Search over strain along [001] under uniaxial stress for PbTe (rock salt). Target minimum direct gap: 1.52 eV ± 0.01 eV. Method GLLB-SC, program GPAW. These calculations start from structures relaxed with PBE. Runs are possible only at -2, -1, 0, +1 and +2 %.

At 0 % the result is 1.57 eV.

Above target. One run does not show which way to go, so +2 % is tried next: 1.60 eV.

Wrong direction. Switching to -2 % gives 1.47 eV.

Next setting -1 %, between -2 % and 0 %. Result: 1.53 eV.

This is within tolerance of the target, so the search ends.